Here we search 8 films with (001) faces for an ionisation energy of 5.0 eV. The tolerance is 0.1 eV. We calculate one candidate after the other with rev-vdW-DF2 in CP2K 2026.2. The structures used here come from an earlier relaxation with PBE. From earlier calculations, each candidate has a known band gap. The table collects them.

| candidate | crystal structure | film | band gap (eV) |
|---|---|---|---|
| KSbSe2(001) | P2/c | 6.3 Å | 1.036 |
| LaNbO4(001) | I4_1/a | 8.8 Å | 3.874 |
| ScN(001) | rock salt | 4.5 Å | 0.515 |
| Na3AsS4(001) | P-42_1c | 10.8 Å | 1.713 |
| BaAgO2(001) | Cmcm | 8.7 Å | 0.868 |
| MgTi2O5(001) | Cmcm | 10.1 Å | 2.127 |
| SiGe(001) | Pnma | 3.4 Å, H-capped | 1.446 |
| RuP4(001) | P-1 | 11.7 Å | 0.228 |

Earlier results for films with (001) faces link the two properties: a larger band gap mostly comes with a higher ionisation energy. This holds for films with (001) faces, and we use it to guide the choice. We begin with BaAgO2(001) and get 4.4 eV. That is too low. So next we pick a crystal with a larger band gap: Na3AsS4(001), at 1.713 eV. It gives 6.1 eV. Using a straight line through the last two results, we aim for a band gap near 1.166 eV. The best match left is KSbSe2(001), at 1.036 eV. It gives 5.0 eV. The search is over after three runs: this crystal is the one we were looking for.